### Finding the share of P replaced by As that gives Al2In2SbP3 (Amm2) a wanted density

Using PBEsol in VASP, we look for the share of P replaced by As at which the density of Al2In2SbP3 (Amm2) comes to 4.65 g/cm³, with a tolerance of 0.03 g/cm³. The calculations are possible at 0, 33.3, 66.7 and 100 % and at no other setting.

We start at 0 % and obtain 4.16 g/cm³.

I start at one end of the range, and the result falls short. This leaves settings on one side only. With 33.3 %, the value becomes 4.41 g/cm³.

The last two runs suggest, by a straight line, that the target lies at about 65 %. We therefore run at 66.7 %, the closest available choice, and get 4.64 g/cm³.

Since the value is within the tolerance, the search ends.